The task is to find, among 12 crystals of space group P3m1, one with a minimum direct gap of 1.4 eV within 0.1 eV. The minimum direct gap is calculated with PBE+D3(BJ) in Quantum ESPRESSO 7.5, candidate by candidate. Before these calculations, all structures had been relaxed with PBEsol.

Known mean atomic masses of the candidates:

```
candidate    mean atomic mass (u)
Mg2Cd4Se3S3                  69.3
ZnCdTe2                     108.2
Cd3HgS4                      83.3
Al3InN4                      31.5
Cd3HgTe4                    131.0
Cd2HgSeS2                    94.8
Cd4Pb2Se3S3                  99.8
GaInP2                       61.6
MgZn3Se2S2                   55.3
Zn3CdSeS3                    60.5
MgZn3O4                      35.6
GaAlP2                       39.7
```

Earlier results show that for crystals of space group P3m1 the mean atomic mass and the minimum direct gap mostly move in opposite directions: a higher mean atomic mass, a smaller minimum direct gap. The choice follows this rule. We start with ZnCdTe2. Its minimum direct gap comes out as 0.9 eV. This is too low, so next is a crystal with a lower mean atomic mass: Cd3HgS4, with 83.3 u. It gives 0.6 eV. Cd3HgS4 goes against the expected trend and lands further from the target, so more than mean atomic mass matters here. The search continues. Since the value is too low, we pick MgZn3O4, whose mean atomic mass is lower at 35.6 u. The result is 1.2 eV. The value falls short, so we choose a lower mean atomic mass. Al3InN4, with 31.5 u, gives 1.5 eV. This is the crystal that was looked for, and the search ends.